At which thickness of a hydrogen-capped film with (0001) faces does C (P6_3/mmc) have a minimum direct gap of 2.900 eV, within 0.010 eV? This is determined with r2SCAN calculations in GPAW 26.7.0. The available settings are limited to 6.2, 8.3, 10.4 and 12.5 Å. No other values can be run.

The first run, at 12.5 Å, gives 2.723 eV. The opening run at the end of the available range fell short of the target. With one side excluded, 8.3 Å is tried next. It gives 2.907 eV. With this result inside the tolerance, the search ends. It took two runs.